We search 10 crystals of the Cu3Au type for a density of 6.69 g/cm³, within 0.30 g/cm³. One candidate is calculated at a time, with PET-OMat-S in UPET. Known mean atomic mass of each candidate:

```
candidate  mean atomic mass (u)
La3Ga                       122
HfRh3                       122
PtMo3                       121
AgW3                        165
MnAl3                        34
Ag3Pt                       130
Ni3Cu                        60
LiIn3                        88
Ti3Zn                        52
Mn3Al                        48
```

The search relies on a rule for crystals of the Cu3Au type. From earlier results, those with a higher mean atomic mass mostly show a higher density.

First candidate: MnAl3. Result: 3.90 g/cm³.

This is too low. So a crystal with a higher mean atomic mass is next: Ni3Cu, with 60 u. It gives 9.07 g/cm³.

A linear estimate from the last two results gives a mean atomic mass of about 48 u. The closest remaining candidate is Mn3Al, at 48 u. The result is 6.60 g/cm³.

This is the crystal the search looked for.